Identifying a crystal with a given maximum zone-centre phonon frequency without LO shift among crystals of space group R-3m

Which of the 10 crystals of space group R-3m has a maximum zone-centre phonon frequency without LO shift of 298 cm⁻¹, within 10 cm⁻¹? To answer this, candidates were calculated one after another with PET-MAD-S 1.6 in UPET. The mean atomic mass, which is already known for every candidate, is listed below.

```
candidate  mean atomic mass (u)
NaLi4F5                      15
LiSn2As2                     79
CdPb3S4                     108
RbClF2                       40
K4AsF                        42
Zn6AsP3                      56
InCuTe2                     108
Mg5Te3Se2                    66
ZnGeSe2                      74
LiSbTe2                      96
```

The selection relied on a trend seen in earlier results for crystals of space group R-3m, in which a higher mean atomic mass usually accompanies a lower maximum zone-centre phonon frequency without LO shift.

NaLi4F5 was calculated first, with a maximum zone-centre phonon frequency without LO shift of 613 cm⁻¹. With the result above the target, the search moved to LiSn2As2, whose mean atomic mass is higher at 79 u, and obtained 231 cm⁻¹. Fitting a straight line to the last two results suggests a mean atomic mass of roughly 68 u. Mg5Te3Se2, at 66 u, is the closest of the candidates left and gave 302 cm⁻¹. As the value lies within the tolerance, this is the crystal sought, found after three runs.